# Finding a crystal with a set ionisation energy among films with (110) faces that contain arsenic

We searched 13 films with (110) faces that contain arsenic for an ionisation energy of 4.908 eV within 0.040 eV, running PBE in Quantum ESPRESSO on one candidate at a time. Values of band gap for all candidates were already available from earlier calculations:

| candidate | crystal structure | film | band gap (eV) |
|---|---|---|---|
| Al3SbAs2(110) | – | 12 Å, Sb at the surface | 0.52 |
| Ga3AsP2(110) | – | 12 Å, As at the surface | 1.09 |
| In3SbAs2(110) | – | 13 Å, Sb at the surface | 0.26 |
| LiCdAs(110) | half-Heusler | 4.5 Å | 0.98 |
| Ga3Sb2As(110) | – | 13 Å, As at the surface | 0.40 |
| Al3As2P(110) | – | 12 Å, P at the surface | 1.04 |
| B3AsP2(110) | – | 10 Å, As at the surface | 0.54 |
| In3AsP2(110) | – | 13 Å, As at the surface | 0.90 |
| Ga5Sb2As3(110) | – | 10 Å, Sb at the surface | 0.36 |
| In2SbAs(110) | – | 9 Å, As at the surface | 0.57 |
| AlAs(110) | zinc blende | 8.1 Å | 1.16 |
| GaAs(110) | zinc blende | 12.2 Å | 0.87 |
| InAs(110) | zinc blende | 6.6 Å | 0.54 |

We relied on a trend seen earlier for films with (110) faces that contain arsenic, where those with a larger band gap mostly also had a higher ionisation energy.

We started with AlAs(110), which gave 5.352 eV. To bring the value down, we picked GaAs(110), with a smaller band gap of 0.87 eV, and obtained 4.897 eV. This was the crystal the search had been looking for, found after two runs.